# Search among sheets that contain oxygen for a target electron affinity

The aim is to find, among 12 sheets that contain oxygen, one with an electron affinity of 4.990 eV ± 0.200 eV. Candidates are calculated one by one with r2SCAN+rVV10 in VASP 6.6.1.

The mean nearest-neighbour distance of each candidate is known from earlier calculations:

<table>
<tr><th>candidate</th><th>form</th><th>mean nearest-neighbour distance (Å)</th></tr>
<tr><td>Bi2BrClO2</td><td>single layer</td><td>2.584</td></tr>
<tr><td>PtO2</td><td>single layer</td><td>2.035</td></tr>
<tr><td>PdN2O6</td><td>2 layers</td><td>1.335</td></tr>
<tr><td>GeO</td><td>5 layers</td><td>2.055</td></tr>
<tr><td>CdMoTeO6</td><td>2 layers</td><td>1.861</td></tr>
<tr><td>SnO2</td><td>single layer</td><td>2.090</td></tr>
<tr><td>B2O3</td><td>4 layers</td><td>1.367</td></tr>
<tr><td>PbO</td><td>2 layers</td><td>2.227</td></tr>
<tr><td>Cs2O</td><td>single layer</td><td>2.839</td></tr>
<tr><td>CrClO</td><td>2 layers</td><td>2.091</td></tr>
<tr><td>K2O</td><td>single layer</td><td>2.621</td></tr>
<tr><td>HfSnO3</td><td>single layer</td><td>2.088</td></tr>
</table>

The choice is guided by earlier results for sheets that contain oxygen. In these, the electron affinity is mostly smaller where the mean nearest-neighbour distance is larger.

We start with SnO2, which gives 5.359 eV.

The result exceeds the target. We move to PbO, with a larger mean nearest-neighbour distance of 2.227 Å, and get 2.240 eV.

Linear estimate: a mean nearest-neighbour distance of about 2.106 Å. Nearest candidate left: CrClO, with 2.091 Å. Result: 4.938 eV.

That is within the tolerance, so this crystal is the one sought. The search took three runs.